The question is at which biaxial strain in the (11-20) plane the mean nearest-neighbour distance of AlGa3P2N2 (P3m1) reaches 2.0849 Å, within 0.0020 Å. Calculations with PET-OMat-S in UPET 0.3.1 answer it. Runs are available only at the following settings: -2, -1, 0, +1 and +2 %.

At 0 % the result is 2.0708 Å. The result up to now is too low. The relevant fact is that stretching a crystal usually moves its atoms apart. This points toward +2 %. At +2 % the value is 2.0841 Å. This is close enough to the target. No further runs are needed.